Candidates among crystals that contain caesium for a required volume per atom

To find which of 12 crystals that contain caesium has a volume per atom of 36.676 Å³ within 0.700 Å³, calculations with PBEsol in VASP 6.6.1 were carried out candidate by candidate. The candidates are listed below together with their known mean atomic mass.

| candidate | mean atomic mass (u) |
|---|---|
| CsGeI2F (Pm) | 96 |
| Cs4SnTeS3 (Cc) | 97 |
| CsScCl3 (cubic perovskite) | 57 |
| CsVCuN2 (P-4m2) | 55 |
| Cs2AgBiIBr5 (I4mm) | 111 |
| Cs4VGaAs4 (I222) | 95 |
| Cs2AlCuCl6 (Fm-3m) | 57 |
| Cs2SnBr3Cl3 (R-3m) | 81 |
| Cs2SeBr6 (Fm-3m) | 92 |
| Cs4AsF (R-3m) | 104 |
| CsZn4P3 (P4/mmm) | 61 |
| CsAuO (Cmcm) | 115 |

In the search, use was made of the tendency, seen in earlier results for crystals that contain caesium, of a higher mean atomic mass to go mostly with a larger volume per atom.

The calculation for Cs4VGaAs4, taken first, gave 34.758 Å³.

This result is too low, so a candidate with a higher mean atomic mass was taken next: Cs4SnTeS3, with a mean atomic mass of 97 u. It gave 39.800 Å³.

This result is too high, so a candidate with a lower mean atomic mass was taken next: CsGeI2F, with a mean atomic mass of 96 u. It gave 36.515 Å³.

With this, the sought crystal was found after three runs in total.